# Effective electron mass as a selection criterion for crystals that contain zirconium

Among 9 crystals that contain zirconium we look for a crystal whose effective electron mass is 0.864 mₑ to within 0.020 mₑ. Each candidate is calculated separately with PBE, using CP2K. For each candidate, the table lists the minimum direct gap obtained in earlier calculations.

```
candidate,minimum direct gap (eV)
SrCa2Zr2Nb2O12 (R-3m),2.135
Y2ZrCdO6 (P2_1/c),2.031
Ba3ZrHf2O9 (P4/mmm),3.556
ZrHfPb2O6 (I4/m),2.279
La2Zr2O7 (Fd-3m),4.039
ZrTiO4 (I-4m2),2.474
Zr4HfO10 (I4/m),3.697
ZrZnO3 (R3c),3.565
BaMgZrHfO6 (Pmmm),1.966
```

For crystals that contain zirconium, earlier results indicate that a larger minimum direct gap mostly goes with a larger effective electron mass. The search uses this relation. The first candidate is ZrHfPb2O6. Its effective electron mass comes out as 0.292 mₑ. The result is below the target. The next candidate should have a larger minimum direct gap, and La2Zr2O7 (minimum direct gap 4.039 eV) gives 0.919 mₑ. Linear estimate from the last two results: the target should lie at a minimum direct gap near 3.885 eV. The closest remaining candidate is Zr4HfO10, with 3.697 eV. Its result is 0.852 mₑ. This crystal is the one sought, and the search ends.